This section determines, by PBE calculations in ABINIT 10.8.3, the biaxial strain in the (001) plane for which the mean nearest-neighbour distance of AlTlH4 (I4/mcm) is 1.932 Å, within 0.001 Å. The setting can take only the values 0, +1.5, +3 and +4.5 %, and no others are available for calculation.

The first run, at 0 %, gives 1.916 Å. At this stage the result was too low. It is known that stretching a crystal usually moves its atoms apart. Accordingly, the search moved to +1.5 %, where the calculated value was 1.920 Å. The last step went the right way but not far enough, so the next run is made further on, at +4.5 %. It gives 1.932 Å. As this is within the tolerance of the target value, no further runs were made. The search required three runs.